AlSb (zinc blende): choice of share of Al replaced by Ga for a target lattice parameter a

Question: which share of Al replaced by Ga brings the lattice parameter a of AlSb (zinc blende) to 6.140 Å, within 0.002 Å? Method: PET-MAD-S 1.6+D3(BJ) in UPET. Calculations can be run at 0, 25, 50, 75 and 100 % and at no other settings.

At 0 %, the first result is 6.152 Å. The search began at the end of the range. That first value was too high. So the remaining settings all lie on one side. Next comes 25 %, which gives 6.141 Å. The result meets the target within the tolerance. No further runs are needed.